Calculations with r2SCAN in the unnamed code are used to find the biaxial strain in the (0001) plane at which the in-plane stress of Al5InSbN5 (P3m1) comes to -3.52 GPa, to within 0.70 GPa. Calculations are available only at -2, -1, +1 and +2 %.

Starting at +1 %, the calculation gives 3.14 GPa. More stretching needs more tensile stress, as is known. As the value so far is too high, the search continues with -2 %, which produces -7.22 GPa.

A linear estimate from the last two runs places the target at about -0.9 %. The run is made at -1 %, the nearest available setting, and gives -3.45 GPa. With this result inside the tolerance, the search is complete after three runs.

The table below summarises every run described above, in the sequence in which it was performed.

| strain (%) | in-plane stress (GPa) |
|---|---|
| 1 | 3.14 |
| -2 | -7.22 |
| -1 | -3.45 |